Out of 10 films with (100) faces, we want the one with an ionisation energy of 6.927 eV, within 0.100 eV. Calculations use r2SCAN in VASP and treat one candidate at a time. Keep in mind that the geometries come from a PBEsol relaxation carried out beforehand. The band gap of every candidate is already known from previous calculations. The values are collected here:

```
candidate        crystal structure                     film  band gap (eV)
K3AuGe4(100)                  Pmmn                   16.4 Å           0.37
Sc2AlN3(100)                  C2/m                    9.2 Å           1.18
SnO2(100)                   rutile                    7.1 Å           2.12
SiGe(100)                     C2/m         12.8 Å, H-capped           1.10
Hf2Ti2SO7(100)                   –    8 Å, S at the surface           3.28
Zn3CdHgSe5(100)               Imm2                    8.2 Å           1.57
LaNbSi2O8(100)               I-4m2                    3.4 Å           1.63
Te2Se(100)                      C2                   14.4 Å           0.63
ZnHgSe2(100)                     –  11 Å, Se at the surface           1.22
Rb2CdCl4(100)               I4/mmm                    5.2 Å           4.26
```

Earlier results for films with (100) faces show that those with a larger band gap mostly have a higher ionisation energy. We use this to decide which candidate to try next.

For Zn3CdHgSe5(100), the first crystal we calculate, the ionisation energy is 5.664 eV.

With the value too low, the next choice is Hf2Ti2SO7(100), which has a larger band gap of 3.28 eV and gives 7.647 eV.

The value exceeds the target. Next is SnO2(100), with a smaller band gap, namely 2.12 eV. The calculation gives 8.325 eV.

For SnO2(100) the rule of thumb fails, since its result lies further from the target. Other factors besides the band gap matter, and the search continues. To bring the value down, the next candidate has a smaller band gap: LaNbSi2O8(100) (1.63 eV). The result is 6.977 eV.

This is the crystal that meets the target of 6.927 eV, so the search is complete.